Here the search runs over 10 crystals of space group P4/mmm: the aim is a maximum zone-centre phonon frequency without LO shift of 151.8 cm⁻¹, within 20.0 cm⁻¹, and each candidate is calculated on its own with rev-vdW-DF2 in VASP. For each candidate, the volume per atom has already been calculated. Those values are as follows.

| candidate | volume per atom (Å³) |
|---|---|
| CoNi | 10.6 |
| CdCuO2 | 11.7 |
| Ge2TeSe | 24.7 |
| InCu2Au | 15.5 |
| WGeO4 | 9.8 |
| TaNbSi4 | 14.7 |
| InAuPd2 | 16.7 |
| CuPd2Sn | 15.5 |
| InAg2Au | 18.4 |
| Ge2SeS | 21.2 |

Earlier results for crystals of space group P4/mmm show that those with a larger volume per atom mostly have a lower maximum zone-centre phonon frequency without LO shift, which helps to guide the choice. Beginning with InCu2Au, we obtain a maximum zone-centre phonon frequency without LO shift of 183.4 cm⁻¹. That is too high, so the next candidate should have a larger volume per atom: InAuPd2, with 16.7 Å³. It gives 180.0 cm⁻¹. Since the value is above the target, a crystal with a larger volume per atom comes next. InAg2Au, whose volume per atom is 18.4 Å³, yields 146.7 cm⁻¹. That settles it: this is the crystal that meets the target of 151.8 cm⁻¹.